# Finding the thickness of a film with (0001) faces that gives Ti (hcp) a target mean nearest-neighbour distance

The aim of this search is to find the thickness of a film with (0001) faces at which the mean nearest-neighbour distance of Ti (hcp) reaches 2.639 Å, within 0.007 Å. Each run is a PBEsol calculation in GPAW. No run can be made at settings other than 4.6, 9.2, 13.7 and 18.3 Å.

At 13.7 Å, the first calculation gives 2.753 Å. That is higher than needed. To find out which way to go, a second run is made at 4.6 Å, with the result 2.635 Å. This value matches 2.639 Å within the tolerance, which ends the search.